At what biaxial strain in the (100) plane does SnO2 (rutile) reach a minimum optical phonon frequency of 106.62 cm⁻¹, to within 0.80 cm⁻¹? Calculations with PBEsol+D3(BJ)-ATM+SOC in the unnamed plane-wave code can settle this. Only the following settings are available for the runs: -0.75, 0, +0.75 and +1.5 %.

The first run, at 0 %, gives 93.74 cm⁻¹.

Too low, but a single run doesn't show the trend. A second run at −0.75 % gives 91.41 cm⁻¹.

The change went the wrong way, so the next setting is +0.75 %, on the other side, giving 99.71 cm⁻¹.

A straight line through the last two runs reaches the target at about +2.00 %. The nearest available setting is +1.5 %, which gives 106.41 cm⁻¹.

The run at +1.5 % gives 106.41 cm⁻¹, which meets the target of 106.62 cm⁻¹. In all, that was four runs.